This search fixes the biaxial strain in the (10-10) plane for which TiC (P6_3/mmc) reaches an in-plane stress of 3.5 GPa, give or take 0.7 GPa. Calculations: PBEsol, VASP 6.6.1. The setup allows runs at -2, -1, +1 and +2 % and at no other settings.

At +2 % the calculation returns 5.6 GPa. The current value is too high. Because more stretching needs more tensile stress, the search continues with +1 % and gets 3.0 GPa. This is within the tolerance, so the search stops here. Interpolation between the runs gives about +1.19 % for exactly 3.5 GPa.